Rb4CuIrC4 (P-3m1): adjusting share of Rb replaced by Cs to reach a chosen effective electron mass

The question here is which share of Rb replaced by Cs gives Rb4CuIrC4 (P-3m1) an effective electron mass of 0.461 mₑ, within 0.008 mₑ. We calculate the effective electron mass with PBEsol, using VASP. We can only run the calculations at 0, 25, 50 and 75 %.

At 50 %, our first run yields 0.394 mₑ. We are below the target but cannot yet tell which way to go, so we run at 75 % as well. This gives 0.460 mₑ. The result falls within the tolerance, so no further run is needed.